Problem: at which biaxial strain in the (0001) plane does the mean nearest-neighbour distance of Bi2TeSe (P3m1) reach 3.0196 Å, within 0.0009 Å? We answer this with calculations using revPBE+D3(BJ) in VASP. Only the settings 0, +0.75, +1.5 and +2.25 % are available for the calculations.

We begin at +0.75 %. The result is 3.0132 Å. The value so far is too low. We know that stretching a crystal usually moves its atoms apart. This tells us which side to search. The next setting is +1.5 %, and it gives 3.0190 Å. That is close enough to 3.0196 Å. No further run is needed.